The question here is which of 8 crystals of space group P4/mmm that contain chlorine has a lattice parameter a of 4.38 Å, to within 0.06 Å. We calculate the lattice parameter a for one candidate at a time with PBE+D3(BJ) in VASP 6.6.1. The table below gives the mean atomic mass of each candidate, which is already known.

```
candidate,mean atomic mass (u)
Cs2CaH2Cl2,54.12
Rb2CaH2Cl2,40.56
CsPbI2Cl,125.87
CuCl2,44.82
Na2CaH2Cl2,22.71
CsPbICl2,107.58
Cs2BrCl,95.29
K2CaH2Cl2,27.31
```

In earlier work on crystals of space group P4/mmm that contain chlorine, the lattice parameter a has generally been larger where the mean atomic mass is higher, so we pick candidates with that in mind.

The first candidate is CsPbI2Cl, and its lattice parameter a comes out as 6.34 Å. Since the value is too high, a crystal with a lower mean atomic mass comes next. That is Na2CaH2Cl2, at 22.71 u, and it yields 4.14 Å. From a straight line through the last two results, the mean atomic mass we want is about 33.96 u. The nearest remaining candidate is Rb2CaH2Cl2 (40.56 u), giving 4.56 Å. The last two results, taken on a straight line, reach the target at a mean atomic mass of approximately 32.91 u. The candidate closest to this value is K2CaH2Cl2 (27.31 u), for which the result is 4.41 Å. That makes this the crystal we were after, and the search is complete.